### Tuning the maximum zone-centre phonon frequency without LO shift of Al2Cu (CdI2 type) by varying the biaxial strain in the (11-20) plane

We sought the biaxial strain in the (11-20) plane at which the maximum zone-centre phonon frequency without LO shift of Al2Cu (CdI2 type) reaches 328.27 cm⁻¹, within 3.00 cm⁻¹. The maximum zone-centre phonon frequency without LO shift was calculated with PBEsol in VASP 6.6.1. Only 0, +1.5, +3 and +4.5 % are available as settings for the runs.

At 0 %, the result is 346.92 cm⁻¹. An extreme setting was tried first. It gave a value that was too high, which left settings on one side only. The second run, with +3 %, gave 313.53 cm⁻¹. A straight line through the last two runs reaches the target at about +1.7 %. The nearest available setting is +1.5 %, which gives 329.74 cm⁻¹. This is within the tolerance, and the search ends.

We list the runs in the table below. They appear in the order in which they were made.

```
strain (%),"max. phonon at Γ, no LO shift (cm⁻¹)"
0,346.92
3,313.53
1.5,329.74
```